We have 15 crystals of two elements and want one whose maximum zone-centre phonon frequency without LO shift is 167.3 cm⁻¹, give or take 10.0 cm⁻¹. We calculate the maximum zone-centre phonon frequency without LO shift for one candidate after another with PET-OMAD-S in UPET 0.3.1. Here is the mean atomic mass for all the candidates, known before we begin:

| candidate | structure | mean atomic mass (u) |
|---|---|---|
| In5Ag9 | P3m1 | 110.4 |
| LaPb3 | Cu3Au type | 190.1 |
| TiSe | WC type | 63.4 |
| VO | rock salt | 33.5 |
| LiI | wurtzite | 66.9 |
| PbS | rock salt | 119.6 |
| SiSn | I-4m2 | 73.4 |
| AgRu3 | P4/mmm | 102.8 |
| Ag2Sb | R-3m | 112.5 |
| Ge7Pb | P3m1 | 89.5 |
| Hf2Cu | I4/mmm | 140.2 |
| NiSe | P4_2/mmc | 68.8 |
| SrPb | Cmcm | 147.4 |
| GaC | P6_3/mmc | 40.9 |
| ZnHg | WC type | 133.0 |

For crystals of two elements, earlier results tell us something useful: when the mean atomic mass is higher, the maximum zone-centre phonon frequency without LO shift is mostly lower. So we let the mean atomic mass steer the search.

Our first calculation, for TiSe, gives a maximum zone-centre phonon frequency without LO shift of 297.2 cm⁻¹.

Since we're above the target, we try In5Ag9, with its higher mean atomic mass of 110.4 u. It gives 173.7 cm⁻¹.

That is the one we want, so we stop the search after two runs.